The task is to find the strain along [0001] under uniaxial stress at which Al2GaSb3 (P3m1) has a volume per atom of 28.65 Å³, allowing a deviation of 0.04 Å³. To do so, we perform calculations with PET-OMAD-S in UPET 0.3.1. The calculations can be carried out only at the following settings: -2.4, -1.2, 0, +1.2 and +2.4 %.

A first calculation is made at 0 %. The result is 28.93 Å³.
Our result is too high, and we use what is known to decide the next step. As stretching a crystal usually gives it more volume, the appropriate setting is -2.4 %. With it we obtain 28.53 Å³.
A straight line through the last two results reaches the target at about -1.7 %. The nearest available setting is -1.2 %, which gives 28.72 Å³.
This search finds no suitable setting. The target of 28.65 Å³ lies between the results of the neighbouring settings -2.4 % and -1.2 %, and both are outside the tolerance. The result of -1.2 %, 28.72 Å³, is the closer one. If we draw a straight line between the two results, it reaches the target at about -1.6 %.